**Determination of the strain along [110] under uniaxial stress at which TaCo6W (P4/mmm) attains a target density**

The question addressed here was at which strain along [110] under uniaxial stress the density of TaCo6W (P4/mmm) would equal 12.794 g/cm³ to within 0.010 g/cm³. It was answered with PBE calculations in VASP 6.6.1. The grid of settings comprised -3.6, -2.4, -1.2 and 0 % only.

Starting at 0 %, we obtained 12.642 g/cm³. Because stretching a crystal usually lowers its density, and the result up to that point was too low, -2.4 % was chosen next. It gave 12.798 g/cm³.

This was within the tolerance, and the search ended. The setting at which exactly 12.794 g/cm³ would be reached, interpolated between the runs, was about -2.34 %.